At which share of Ti replaced by Hf does the mean nearest-neighbour distance of Ti3NbO8 (C2/m) come to 2.03 Å, within 0.01 Å? We answered this with PBE calculations in VASP 6.6.1. Only 0, 33.3, 66.7 and 100 % are available as settings for the runs.

A first calculation at 0 % yields 1.98 Å. Since the first run used an extreme setting and came out too low, the search could only continue in one direction. 33.3 % was next and gave 2.01 Å. From a straight line through the last two results, the target lies at about 56 %. At 66.7 %, the closest setting, the value is 2.03 Å. The target was 2.03 Å, and this result is within the tolerance. The search ended after three runs.